Here we search 13 crystals that contain cadmium for a band gap of 0.305 eV within 0.060 eV. We run PBEsol calculations in ABINIT 10.8.3, one candidate after the other. Keep in mind that the structures were not relaxed with the same method: the relaxation was done with PBE. We do know one thing in advance: the mean atomic mass of each candidate, listed below.

```
candidate           mean atomic mass (u)
Cd2HgSeS2 (P3m1)                   94.75
Cd2SeS (P3m1)                      83.96
Mg2Cd6Se5S3 (Cm)                   75.88
Zn3CdS4 (P3m1)                     54.60
ZnCd2SeS2 (P3m1)                   72.22
CdSn2O5 (Cmcm)                     53.73
Zn5CdTe6 (P3m1)                   100.41
Zn4CdS5 (I-4m2)                    53.42
Tl2CdGeTe4 (I-42m)                138.03
HgCdTe2 (F-43m)                   142.05
Zn3CdTe4 (P3m1)                   102.37
HgCdTe2 (P-4m2)                   142.05
Zn2Cd2TeSe3 (Fmm2)                 90.01
```

We can use what is known about crystals that contain cadmium. In earlier results, those with a higher mean atomic mass mostly had a smaller band gap, and we choose the next candidate accordingly.

We start with Zn5CdTe6. Its band gap is 0.732 eV.

That is too high, so we turn to a crystal with a higher mean atomic mass: Tl2CdGeTe4, with 138.03 u. It gives 0.338 eV.

At 0.338 eV, Tl2CdGeTe4 meets the target of 0.305 eV, and the search ends after two runs.